### Effect of biaxial strain in the (001) plane on the density of GaInCu2Se4 (I-4)

The target is a density of 5.66 g/cm³ for GaInCu2Se4 (I-4), within 0.01 g/cm³. To find the biaxial strain in the (001) plane that gives it, runs with PBEsol in the unnamed plane-wave code were made. For this search, the permitted settings are -2.4, -1.2, 0, +1.2 and +2.4 % and no others.

With the first setting, −1.2 %, the value is 5.78 g/cm³.

It is known that stretching a crystal usually lowers its density. As the current value is too high, the next setting is 0 %, and it gives 5.72 g/cm³.

The last two runs, joined by a straight line, point to about +1.2 %. Taking the nearest setting, +1.2 %, gives 5.68 g/cm³.

Right direction, not far enough. Going further, to +2.4 %, gives 5.63 g/cm³.

The search ends without a match. Between +1.2 % and +2.4 %, which are neighbours among the available settings, the target of 5.66 g/cm³ is bracketed, yet both results miss the tolerance. The nearer one belongs to +1.2 % (5.68 g/cm³), and linear interpolation puts the target at about +1.7 %.